## Identifying one of the crystals that contain lithium with a specified electronic permittivity

The task is to find which of 11 crystals that contain lithium has an electronic permittivity of 3.60, within 0.10. The electronic permittivity is calculated for one candidate at a time with PBEsol in VASP 6.6.1.

The candidates and their band gap, as obtained in earlier calculations, are as follows.

| candidate | structure | band gap (eV) |
|---|---|---|
| Li4ClF3 | Pm-3m | 7.433 |
| Li6AsPO8 | Pm | 4.565 |
| LiGaC | P6_3/mmc | 1.038 |
| RbLi3I4 | Pm-3m | 3.320 |
| NaLi3Te2 | Pn-3m | 2.520 |
| Li8PtO6 | R-3 | 2.184 |
| LiAlF4 | Cmmm | 7.463 |
| Li2SiO3 | Cmc2_1 | 5.154 |
| LiPO3 | R-3c | 3.669 |
| Na3LiO2 | Pn-3m | 2.380 |
| NaLiAg2Cl4 | Pmm2 | 1.899 |

For crystals that contain lithium, previous results indicate that the electronic permittivity is mostly lower when the band gap is larger. This is used to order the candidates.

First, LiAlF4 was calculated, giving 2.04.

As the value is too low, the search moved to a smaller band gap, choosing Li2SiO3 (5.154 eV). The calculation gave 2.72.

A linear estimate from the last two results placed the target at a band gap of about 2.166 eV. The nearest candidate left was Li8PtO6 (2.184 eV), which gave 4.00.

The straight line through the two latest results met the target at a band gap of about 3.112 eV, and RbLi3I4, at 3.320 eV, was the nearest candidate left. It gave 3.66.

This identifies the crystal in question, and no further candidates were examined.